Using tblite 0.8.0 with GFN1-xTB, runs at several settings were made to find the biaxial strain in the (001) plane at which the maximum zone-centre phonon frequency without LO shift of BP (zinc blende) is 769 cm⁻¹, within 3 cm⁻¹. Only the settings -3, -1.5, 0, +1.5 and +3 % were available for the runs.

At 0 %, the first calculation gives 783 cm⁻¹. This value is higher than the target, and to find out which way to go a second run was made at -1.5 %, which gives 802 cm⁻¹. From a linear estimate based on the last two runs, the target should be reached at about +1.1 %. Running at the nearest available setting, +1.5 %, gives 767 cm⁻¹. That is within the tolerance, so this run concluded the search.